# Biaxial strain in the (100) plane and the density of In4Ag2Sn (I4mm)

At which biaxial strain in the (100) plane does the density of In4Ag2Sn (I4mm) equal 8.218 g/cm³, within 0.009 g/cm³? The question is answered by PBEsol calculations in VASP 6.6.1. Results may be obtained at 0, +0.8, +1.6 and +2.4 %, but not at intermediate or other settings.

At 0 %, the first run yields 8.271 g/cm³. At this stage the result was too high. It is known that stretching a crystal usually lowers its density. Accordingly, the search moved to +1.6 %, where the calculated value was 8.160 g/cm³. The straight line through the two most recent points crosses the target at about +0.76 %. A run at +0.8 %, the nearest available setting, gives 8.218 g/cm³. This satisfies the tolerance. In total the search comprised three runs.